This search determined the biaxial strain in the (001) plane at which the density of Zn4Cd2Te3S3 (Cm) equalled 5.09 g/cm³ within 0.01 g/cm³, using r2SCAN in the unnamed code. The available settings were limited to 0, +1, +2 and +3 %, and no runs were made at other values.

The first run, at 0 %, gave 5.19 g/cm³. It was known that stretching a crystal usually lowers its density. As the value was too high, +1 % was chosen next, and it gave 5.14 g/cm³. The straight line through the two most recent results crossed the target near +2.0 %. At +2 %, the nearest available setting, the result was 5.10 g/cm³. This met the tolerance, and the search stopped after three runs.